At which thickness of a film with (100) faces does the minimum direct gap of NaAg2SbS4 (I-42m) reach 1.015 eV, within 0.020 eV? We answer this with LDA calculations in GPAW 26.7.0. Only the settings 6.1, 9.1, 12.1 and 15.2 Å can be used.

A first calculation at 9.1 Å yields 1.173 eV.
The result exceeds the target. With one point the direction is unknown, so we try 6.1 Å, which gives 1.285 eV.
The last step went the wrong way. The next run is at 12.1 Å, on the other side. It gives 1.024 eV.
This lies within the tolerance. The search stops here, after three runs.